The question addressed here is at which share of In replaced by Ga the lattice parameter a of InSb (zinc blende) reaches 6.3748 Å, within 0.0200 Å, and it is answered by rev-vdW-DF2 calculations in CP2K. Calculations are available only at 0, 25, 50, 75 and 100 %, so the answer can be given only in terms of these settings.

The first run, at 100 %, gives 6.2254 Å. With the first run at one end of the range producing a value that was too low, only settings lying on one side were left to examine. Of these, 50 % came next, and the result was 6.4381 Å. A linear estimate from the two latest runs gives about 65 % for the target, and the nearest available setting, 75 %, produces 6.3336 Å. The search ends without a setting that meets the tolerance. The target of 6.3748 Å lies between the results at the neighbouring settings 50 % and 75 %, yet neither comes close enough, the nearer being 75 % with 6.3336 Å. A straight line between the two results would reach the target at about 65 %.